Which of 8 crystals of space group Pnma that contain silicon has a density of 10.0 g/cm³, to within 0.2 g/cm³? We calculate the density for one candidate at a time, using SevenNet-l3i5 in SevenNet. Before we start, here is the mean atomic mass of each candidate, which is known in advance.

\begin{tabular}{lr}
\hline
candidate & mean atomic mass (u) \\
\hline
PdSi & 67.25 \\
VCoSi & 45.99 \\
HfSi & 103.29 \\
Al2SiO5 & 20.26 \\
DyCoSi & 83.17 \\
HfPtSi & 133.89 \\
HfMoSi & 100.84 \\
CoNiSi & 48.57 \\
\hline
\end{tabular}

Earlier results for crystals of space group Pnma that contain silicon show that those with a higher mean atomic mass mostly have a higher density. We use this to guide our choice.

First, PdSi: the calculation gives 7.4 g/cm³. That falls short of the target, so we choose a candidate with a higher mean atomic mass, namely HfMoSi at 100.84 u. The calculation gives 10.1 g/cm³. This is close enough, so this crystal is our answer after two runs.